Setting the minimum direct gap of ZnCd3Se4 (P3m1) through the shear strain between [11-20] and [1-100]

The minimum direct gap of ZnCd3Se4 (P3m1) should reach 1.27 eV, within 0.01 eV. The shear strain between [11-20] and [1-100] needed for this is found from HSE06@PBE calculations in GPAW 26.7.0. Structural relaxation preceded these calculations and used PBE. Calculations are available only at the following settings: 0, +1.5, +3 and +4.5 %.

The run at 0 % comes first and gives 1.35 eV. A value that is too high at an extreme setting leaves one direction open. The search moves to +1.5 %, which gives 1.33 eV.

Still short of the target, the next run goes further, to +4.5 %, and yields 1.27 eV. With this value inside the tolerance, the search is complete after three runs.